The question addressed is which of 13 crystals of space group Pm reaches a minimum direct gap of 0.24 eV, within 0.03 eV. The minimum direct gap is obtained candidate by candidate from LDA calculations in FLEUR. Structural relaxation was carried out beforehand with a different method, rev-vdW-DF2.

The mean atomic mass of each candidate is already known and is listed below.

```
candidate	mean atomic mass (u)
AlB3N4	14
Ge3SnSe3S	76
Ge3SnSe2S2	70
Ge2Sn2Te2SeS	94
Pb4TeSe2S	143
Ge4Se3S	70
Pb8Se5S3	134
MgCdSn2O4	55
SnPbSeS	109
GeSnTeSe	99
Sn4TeSeS2	93
Sn2Pb2Se3S	115
WMo3Te5S3	100
```

The choice of candidates is guided by earlier results for crystals of space group Pm, in which a higher mean atomic mass mostly accompanies a smaller minimum direct gap.

1. The first calculation, for SnPbSeS, gives 0.75 eV.
2. As the result exceeds the target, the next candidate should have a higher mean atomic mass. Pb8Se5S3, at 134 u, is chosen and yields 0.23 eV.

It is thus the crystal that was sought, and the search ends here.